Worked exercise: searching arsenic-doped crystals that contain sulfur for a given substitution energy

Exercise: search 13 arsenic-doped crystals that contain sulfur for a substitution energy of 1.05 eV. The tolerance is 0.04 eV. We calculate one candidate at a time with MACE-MPA-0+D3(BJ) in MACE.

Before starting, we collect the change in volume per atom of each candidate. These results come from earlier calculations and appear in the table below.

| candidate | crystal structure | defect | change in volume (%) |
|---|---|---|---|
| Al8Se7S | P3m1 | As-doped, cell of 64 atoms | 0.5 |
| Sb2S3 | C2/m | As-doped, cell of 30 atoms | -1.5 |
| Zr2Hf3SeS9 | Cm | As-doped, cell of 30 atoms | 0.0 |
| Mg3SeS2 | P-3m1 | As-doped, cell of 24 atoms | 0.5 |
| Ga3InS4 | P3m1 | As-doped, cell of 32 atoms | -0.3 |
| ZnHgTeS | Pmm2 | As-doped, cell of 32 atoms | -1.5 |
| HfSnSe3S | P3m1 | As-doped, cell of 24 atoms | -1.3 |
| Zn6TeSe3S2 | P3m1 | As-doped, cell of 36 atoms | -0.2 |
| Pt2Sn3S10 | C2/m | As-doped, cell of 45 atoms | -0.3 |
| WMoSe2S2 | Pm | As-doped, cell of 24 atoms | -0.9 |
| Sn2SeS3 | P3m1 | As-doped, cell of 36 atoms | 0.7 |
| Zr2SN2 | P6_3/mmc | As-doped, cell of 30 atoms | 0.8 |
| GaIn3Se3S | P3m1 | As-doped, cell of 32 atoms | -0.6 |

Earlier results give us a guide for arsenic-doped crystals that contain sulfur. The change in volume per atom and the substitution energy mostly rise together in them. So a larger change in volume per atom points to a higher substitution energy.

1. The search begins with As-doped Pt2Sn3S10, which gives 1.69 eV.
2. That value is too high. A smaller change in volume per atom should help, so we try As-doped HfSnSe3S (-1.3 %). The result is 1.80 eV.
3. With As-doped HfSnSe3S, the search took a step backwards. The change in volume per atom is evidently not the only influence. We keep searching. We are above the target. We therefore move to a smaller change in volume per atom. The candidate As-doped Sb2S3 has -1.5 % and gives 1.03 eV.

The result agrees with the target 1.05 eV within the tolerance. The search ends with this crystal after three runs.